**Finding a target density of states near the Fermi level among crystals of space group F-43m that contain platinum**

We have 10 crystals of space group F-43m that contain platinum. We want one whose density of states near the Fermi level is 0.59 states/eV per atom, give or take 0.01 states/eV per atom. The density of states near the Fermi level comes from r2SCAN calculations in VASP, one crystal after another. The crystal structures were relaxed beforehand with PBEsol.

For every candidate, we already know the mean atomic mass:

```
candidate  mean atomic mass (u)
Li2GaPt                   69.67
ZnGaAgPt                 109.51
FePd2Pt                  115.94
LiMgPtSn                  86.26
ScZrPt4                  152.75
MgGaAgPt                  99.24
ZrHfAlPt                 122.94
CuAgPtSn                 121.30
MnGaNiPt                  94.61
SrZrPt4                  159.86
```

We use a trend from earlier results. In crystals of space group F-43m that contain platinum, the density of states near the Fermi level is mostly higher when the mean atomic mass is higher.

The first candidate is ZnGaAgPt. Its density of states near the Fermi level comes out at 0.29 states/eV per atom. Below the target. Next candidate: ZrHfAlPt, with a higher mean atomic mass of 122.94 u. Result: 1.49 states/eV per atom. A straight line through the last two results puts the target at a mean atomic mass of about 112.87 u. Of the remaining candidates, FePd2Pt comes nearest (115.94 u). It gives 0.59 states/eV per atom. This meets the target. FePd2Pt gives 0.59 states/eV per atom. The search took three runs.